Goal: an ionisation energy of 4.92 eV, within 0.06 eV, among 11 sheets that contain gallium. Method rev-vdW-DF2, program VASP 6.6.1, one crystal per run. Mean nearest-neighbour distance for each candidate, from earlier calculations:

| candidate | form | mean nearest-neighbour distance (Å) |
|---|---|---|
| Ga2Se5 | 2 layers | 2.45 |
| GaBi2SbTe6 | 2 layers | 2.91 |
| GaIn3Se3S | single layer | 2.56 |
| CrGaS2Br2 | single layer | 2.45 |
| GaSBr | 2 layers | 2.46 |
| GaS | single layer | 2.35 |
| GaTe | 3 layers | 2.57 |
| GaInS3 | single layer | 2.35 |
| Ga3In3Se4S2 | single layer | 2.50 |
| Ga2SeS | single layer | 2.39 |
| GaSe | 4 layers | 2.47 |

Earlier results for sheets that contain gallium show that a larger mean nearest-neighbour distance mostly goes with a lower ionisation energy. This guides the choice of candidates here.

First candidate: Ga2SeS. Ionisation energy: 6.16 eV.

Above target, so larger mean nearest-neighbour distance next: GaTe, mean nearest-neighbour distance 2.57 Å, gives 4.93 eV.

This crystal fits. No further candidates checked.